# Which pressure gives the target lattice parameter c for Ti2PN (P4/mmm)

I wanted to find the pressure at which Ti2PN (P4/mmm) had a lattice parameter c of 4.639 Å, to within 0.005 Å, and ran PBE calculations in CP2K to find it. I was limited to runs at 0, 3, 6, 9 and 12 GPa, so no intermediate settings were tried.

My first run was at 0 GPa. It gave 4.675 Å. With the result too high, I used the fact that pressure usually shortens the lattice parameters to pick the side of the next step. 6 GPa gave 4.626 Å. Drawing a straight line through the last two results put the target at roughly 4.4 GPa, so I ran the closest available setting, 3 GPa. It gave 4.650 Å. The search ended without a match. 4.639 Å lay between the results for the neighbouring settings 3 GPa and 6 GPa, yet both missed it by more than the tolerance. I reported 3 GPa, which gave 4.650 Å, as the closest. Linear interpolation between the two put the target at roughly 4.4 GPa.